Search over 11 crystals that contain tungsten. Target density: 6.48 g/cm³ within 0.20 g/cm³. Each candidate is a separate CHGNet 0.3.0 calculation in the chgnet package. The table lists the mean atomic mass of all candidates, known beforehand.

| candidate | structure | mean atomic mass (u) |
|---|---|---|
| Nb2WC3 | P-3m1 | 67.61 |
| Ti2Al12WMo | I4/mmm | 43.71 |
| NiWO4 | P2/c | 51.09 |
| Ti2TaWN4 | P3m1 | 64.57 |
| Hf2WSiO8 | P2 | 58.07 |
| LiTiWO5 | Amm2 | 39.83 |
| Zr3WO8 | P1 | 48.79 |
| Hg3WPb3Sb2O14 | P321 | 81.51 |
| WMo3O12 | Im-3m | 41.48 |
| Zr3WSi5Ge3 | P2 | 67.99 |
| RuWO5 | Amm2 | 52.13 |

Among crystals that contain tungsten, a higher mean atomic mass mostly goes with a higher density. This is known from earlier results. The search uses it to pick candidates.

WMo3O12 is calculated first. It gives 4.83 g/cm³.

Too low. So the next pick has a higher mean atomic mass. RuWO5, with 52.13 u, gives 6.40 g/cm³.

The target was 6.48 g/cm³. This crystal meets it. No further candidates are needed.